At which biaxial strain in the (001) plane does Sr2RuSnO6 (I4/m) have a density of 6.27 g/cm³, to within 0.01 g/cm³? Calculations with MACE-MPA-0 in MACE are used to answer this. At present, the calculations can be carried out at -1.6, -0.8, 0, +0.8 and +1.6 % only.

A first run at +0.8 % comes out at 6.10 g/cm³. So far the result is too low. It is known that stretching a crystal usually lowers its density. Following this, the search moves to -0.8 % and obtains 6.22 g/cm³.

Next, -1.6 % is chosen as the setting nearest to -1.47 %, where a straight line through the last two runs meets the target. It gives 6.27 g/cm³. Being within the tolerance, this result concludes the search.